Finding the share of In replaced by Al that gives GaIn3P4 (Pm) a target band gap

We look for the share of In replaced by Al that brings the band gap of GaIn3P4 (Pm) to 1.262 eV, with a tolerance of 0.050 eV. Each run uses PBEsol in the unnamed plane-wave code. Only the settings 0, 33.3, 66.7 and 100 % are available for runs.

At 0 %, the first calculation yields 0.633 eV. The first value is too low, and the setting behind it already lies at the edge of the range. The remaining candidates all lie on one side, and 66.7 % comes next. It yields 1.243 eV. This lies within the tolerance, so the search stops.